## Tuning the in-plane stress of SiGe2Sn (I-42d) by biaxial strain in the (001) plane

For SiGe2Sn (I-42d), the question is which biaxial strain in the (001) plane gives an in-plane stress of 1.274 GPa, with a tolerance of 0.300 GPa. The runs use PET-OMAD-S in UPET. Calculations are available only at -3, -1.5, +1.5 and +3 %.

The search begins at +3 %, which gives 2.341 GPa. The value found up to this point is too high. More stretching needs more tensile stress, so the search moves to -1.5 %, where the result is -1.374 GPa. A linear estimate from the two latest runs gives about +1.7 %. Running at +1.5 %, the closest available setting, yields 1.204 GPa. The target is reached within the tolerance, and the search finishes here.

Each of the runs described so far appears in the table below, in the order in which it was carried out.

| strain (%) | in-plane stress (GPa) |
|---|---|
| 3 | 2.341 |
| -1.5 | -1.374 |
| 1.5 | 1.204 |